**The thickness of a film with (100) faces at which PtSi (Pnma) reaches the target mean nearest-neighbour distance**

At which thickness of a film with (100) faces does the mean nearest-neighbour distance of PtSi (Pnma) reach 2.413 Å, within 0.001 Å? Calculations with MACE-MPA-0 in MACE are used to find out. Results can be obtained at 5.6, 8.4, 11.2 and 13.9 Å, but not at intermediate settings.

At 11.2 Å, the starting point, the result is 2.410 Å.

The value is below the target, but the direction of change is not yet known. At 13.9 Å, a second run gives 2.413 Å.

The search ends here, after two runs. The result is within the tolerance.